The target is a work function of 4.351 eV for C (single layer). A deviation of up to 0.010 eV is acceptable. We change the biaxial strain in its plane and calculate with r2SCAN in GPAW. Only the following settings can be chosen for a run: -1, 0, +1 and +2 %.

Let us start with 0 %. The result is 4.267 eV. The target is higher than this. With only one run, the direction is unknown. So we also calculate at +1 %, which yields 4.356 eV. The result is close enough to the target of 4.351 eV. We can stop the search now. The runs also allow an interpolation. It puts the setting for exactly 4.351 eV at about +0.94 %.